Which of 13 crystals that contain indium has a longitudinal speed of sound of 6.01 km/s, within 0.20 km/s? To answer this, the candidates are calculated one at a time with PET-MAD-S 1.6 in UPET 0.3.1.

Below, the volume per atom of each candidate is given. All values stem from earlier calculations.

| candidate | volume per atom (Å³) |
|---|---|
| Al3GaInP5 (R3m) | 21.5 |
| Al7Ga2InSb6As4 (Pm) | 27.2 |
| GaIn3N4 (Pm) | 14.4 |
| Ga2In2Sb3P (R3m) | 29.8 |
| AlIn2Sb2N (C2/m) | 24.7 |
| In2AsP (C2) | 27.0 |
| Sc2AlGa3In2N8 (C2/m) | 10.5 |
| In6Sb3As2P (Cm) | 31.1 |
| AlInB2P4 (R3m) | 17.0 |
| AlIn2SbP2 (I-4m2) | 26.5 |
| Al3In2Sb2As3 (Cm) | 27.6 |
| InAg7Au2Sn2 (Amm2) | 19.3 |
| GaInN2 (P-4m2) | 13.4 |

For crystals that contain indium, a larger volume per atom mostly goes with a lower longitudinal speed of sound. The search uses this as a guide.

Sc2AlGa3In2N8 is the first candidate. Its longitudinal speed of sound is 7.60 km/s.

The result is too high. The next candidate is InAg7Au2Sn2, with a larger volume per atom of 19.3 Å³. It gives 3.00 km/s.

On a straight line through the last two points, the target lies at a volume per atom of about 13.5 Å³. GaInN2, with 13.4 Å³, is nearest among those left. Its result is 6.32 km/s.

A linear estimate from the last two results places the target near a volume per atom of 14.0 Å³. The closest remaining candidate is GaIn3N4 (14.4 Å³). It gives 5.89 km/s.

So this crystal meets the target of 6.01 km/s. The search stops.